# Tuning the mean nearest-neighbour distance of Zr (hcp) through the biaxial strain in the (0001) plane

Which biaxial strain in the (0001) plane brings the mean nearest-neighbour distance of Zr (hcp) to 3.1758 Å, within 0.0020 Å? EAM calculations in LAMMPS 22 Jul 2025 give the answer. Runs are possible only at -1, 0, +1 and +2 %.

The search starts at 0 %, which gives 3.1879 Å. That is too high, and one run does not show which way to go, so a second run follows at −1 %: 3.1952 Å.

From the last two runs, a straight line points to about +1.7 %. Running at the nearest setting, +2 %, gives 3.1704 Å. A straight line through the two latest runs hits the target at about +1.3 %. At +1 %, the nearest available setting, the result is 3.1798 Å. The search ends without a match. Of +1 % and +2 %, whose results enclose the target 3.1758 Å, +1 % is closer with 3.1798 Å, but still outside tolerance. A linear estimate places the target at about +1.4 %.